# Pressure as a control parameter for the Drude plasma energy of Pt (fcc)

At which pressure does the Drude plasma energy of Pt (fcc) reach 9.179 eV, within 0.030 eV? This section answers the question with LDA calculations in VASP. Calculations are available only at 0, 5, 10 and 20 GPa.

The search starts at 0 GPa, where the result is 9.029 eV. A value that is too low at the extreme setting of the range leaves only one direction open. The search continued with 10 GPa and obtained 9.337 eV. A straight line through the previous two results crosses the target at about 4.9 GPa. Taking the nearest available setting, 5 GPa, yields 9.185 eV. With this result inside the tolerance, the search is complete.